For YN (rock salt), the thickness of a film with (001) faces was sought at which the band gap equals 0.225 eV to within 0.009 eV, using VASP 6.6.1 with PBE. No settings other than 7.4, 12.3, 17.2 and 22.1 Å are accessible in the calculations.

At 17.2 Å, the first calculation yielded 0.189 eV. A value below the target was obtained, and one run alone gives no direction, so 12.3 Å was tried next, with the result 0.230 eV. This lies within the tolerance, and the search was completed.